## Which of the crystals of space group P-6m2 reaches a given Fermi velocity

The runs below search 8 crystals of space group P-6m2 for one whose Fermi velocity is 5.181 ×10⁵ m/s, allowing 0.200 ×10⁵ m/s either way. Each run covers one candidate and uses PBE in Quantum ESPRESSO. For each candidate, the volume per atom is already known from previous calculations. These values are listed below.

| candidate | volume per atom (Å³) |
|---|---|
| AlTl3 | 28.3 |
| Mn2BiSb | 21.8 |
| AlPb3 | 28.8 |
| CoCu3 | 11.6 |
| AlCo2Ag | 13.4 |
| TiVC2 | 11.3 |
| ZrVN2 | 10.3 |
| Zn2TeSe | 21.9 |

Among crystals of space group P-6m2, earlier results suggest that a larger volume per atom mostly goes with a higher Fermi velocity. The search uses this to choose the next candidate. The search begins with AlTl3, which gives 8.569 ×10⁵ m/s. That is above the target. The next candidate therefore has a smaller volume per atom: Mn2BiSb, at 21.8 Å³, which gives 5.208 ×10⁵ m/s. This crystal fits the search, and no further candidates are needed.